Matching a set volume per atom for Zn (hcp) by varying the isotropic strain

At which isotropic strain does the volume per atom of Zn (hcp) come to 13.08 Å³, within 0.08 Å³? Calculations with PBEsol, run in the unnamed code, are used to find out. The settings open to calculation are limited to -3, -2.5, -2, -1.5, -1, -0.5, 0, +0.5, +1, +1.5, +2, +2.5 and +3 %.

The search begins at 0 %, which gives 14.14 Å³. At this stage the result is too high. It is known that a stretched lattice has more volume per atom, so the search moved to -0.5 %, which gave 13.92 Å³. A linear estimate from the last two runs puts the target at roughly -2.41 %. The closest setting available is -2.5 %, and it gives 13.10 Å³. As this is within the tolerance around the target, the search ends.